We look for the biaxial strain in the (0001) plane at which Y3Sc2InN6 (P3m1) has a density of 5.66 g/cm³. A deviation of up to 0.01 g/cm³ is accepted. The calculations use PBE in VASP 6.6.1. Calculations are available only at -1, -0.5, 0, +0.5 and +1 %.

We begin with a run at 0 %. This gives 5.75 g/cm³. At this point the value is too high. The relevant fact is that stretching a crystal usually lowers its density. This points to +0.5 % as the next setting. The run gives 5.71 g/cm³.

Drawing a straight line through the last two results gives about +1.12 % for the target. The nearest setting available is +1 %. It yields 5.66 g/cm³. This value is close enough to 5.66 g/cm³. The search ends after three runs.